The maximum zone-centre phonon frequency without LO shift is to be 612.9 cm⁻¹, within 20.0 cm⁻¹, for one of 12 crystals of four elements. Candidates are calculated singly with PBEsol, using Quantum ESPRESSO. The candidates are listed below with their mean atomic mass, which is known beforehand.

```
candidate   structure  mean atomic mass (u)
Ca2ScNbO6        Pmm2                  31.4
HfTi3CN3        Pm-3m                  47.0
NaSr2SiI         P4mm                  70.6
Mg4SiPbO8       F-43m                  32.9
RbCaInP2        P-4m2                  60.5
MgCd2TeS2        P3m1                  73.5
BeCdNCl          P3m1                  42.7
BaNb2PbO6       Fm-3m                  62.6
SrZnAsF        P4/nmm                  61.7
YScIn2N4         P3m1                  52.4
Li4VInO6           Cm                  24.1
In5SbAs2P2      I-4m2                  90.8
```

We are guided by earlier results for crystals of four elements: where the mean atomic mass is higher, the maximum zone-centre phonon frequency without LO shift is mostly lower.

The calculation for Mg4SiPbO8, taken first, gives 738.5 cm⁻¹. Above target, so the next candidate has a higher mean atomic mass. This is BeCdNCl, at 42.7 u, giving 1104.1 cm⁻¹. Against expectation, BeCdNCl moved away from the target. The mean atomic mass is therefore not decisive on its own. The search continues. Since the value exceeds the target, we choose a higher mean atomic mass: MgCd2TeS2 (73.5 u), which gives 294.4 cm⁻¹. The linear estimate for the mean atomic mass is about 61.4 u. The nearest candidate left is SrZnAsF (61.7 u), giving 292.3 cm⁻¹. SrZnAsF does not follow the rule of thumb: its result lies further from the target. Other factors besides the mean atomic mass matter, and we continue. Since the value falls short of the target, we choose a lower mean atomic mass: HfTi3CN3 (47.0 u), which gives 622.1 cm⁻¹. That is close enough to the target, so this crystal is the answer.